Screening of films that contain tellurium for ionisation energy

Calculations with PBEsol in GPAW, made for one candidate at a time, are used to identify which of 8 films that contain tellurium has an ionisation energy of 5.634 eV, within 0.040 eV. The crystal structures were relaxed beforehand with r2SCAN.

Values of the band gap, taken from earlier calculations, are shown for every candidate in the table.

| candidate | crystal structure | film | band gap (eV) |
|---|---|---|---|
| Zn2BeTeS2(010) | Imm2 | 5.9 Å | 1.10 |
| MgPb2Te2Se(110) | I4mm | 9.4 Å | 0.70 |
| TiRuTe(110) | half-Heusler | 10.7 Å | 0.28 |
| MgCd2Te2Se(010) | Cm | 9.0 Å | 1.77 |
| Cd2TeSe(11-20) | P3m1 | 8.9 Å | 1.53 |
| Mg5Te3Se2(100) | C2/m | 4.6 Å | 1.26 |
| Pb4TeSe2S(001) | C2/m | 21.3 Å | 0.63 |
| Pb2TeS(11-20) | R-3m | 8.9 Å | 1.11 |

Earlier results for films that contain tellurium show that those with a larger band gap mostly have a higher ionisation energy, and this guides the choice.

For the first candidate, Zn2BeTeS2(010), the ionisation energy comes out as 4.937 eV. Since the result falls short of the target, the next candidate is MgCd2Te2Se(010), with a larger band gap of 1.77 eV. Its result is 5.683 eV. Too high a result leads to Cd2TeSe(11-20), a candidate with a smaller band gap (1.53 eV). The calculation gives 5.619 eV. Since its value falls within the tolerance, this crystal is the one sought.